At what share of W replaced by Mo does the lattice parameter a of WTeSe (single layer) reach 3.419 Å, to within 0.001 Å? We answer this with calculations using Stillinger-Weber in LAMMPS 22 Jul 2025. In this exercise the calculations can be carried out only at the settings 0, 33.3, 66.7 and 100 %, so the answer must be chosen from among these values.

Our first run is made at 33.3 %, and it gives 3.427 Å. Because the value is too high and one point fixes no direction, we take a second point at 66.7 %, where we find 3.434 Å. That moved away from the target, so the next run is at 0 %, on the opposite side, and yields 3.419 Å. This falls within the tolerance, and with it the search ends after three runs in all.